**Matching a wanted effective hole mass within a set of crystals that contain sulfur**

This brief records a search among 9 crystals that contain sulfur for an effective hole mass of 0.860 mₑ (tolerance 0.010 mₑ). Each candidate is calculated in turn with PySCF 2.15.1 at the PBEsol level. The crystal structures had been relaxed beforehand with PBE+D3(BJ).

Earlier calculations provide the band gap for every candidate, as given in the following table.

```
candidate     structure  band gap (eV)
W3MoSe4S4          P3m1            0.7
W3MoTe2Se4S2         Pm            0.6
W3MoTe3Se4S          Pm            0.6
PtSnS4             P2/m            0.6
W2Mo2SeS7          P3m1            0.6
W3MoTeSe4S3          Pm            0.6
W3MoS8            P-6m2            0.8
MoS2           P6_3/mmc            0.7
PtSn2S6           P-3m1            0.5
```

Earlier results for crystals that contain sulfur show that those with a larger band gap mostly have a smaller effective hole mass. This relation guides the choice of the next candidate.

1. The search starts with MoS2, and the result is 0.683 mₑ.
2. Being too low, the last result points to a smaller band gap. W3MoTe2Se4S2, with 0.6 eV, is calculated next and gives 0.855 mₑ.

This crystal therefore meets the requirement, and the search concludes after two runs.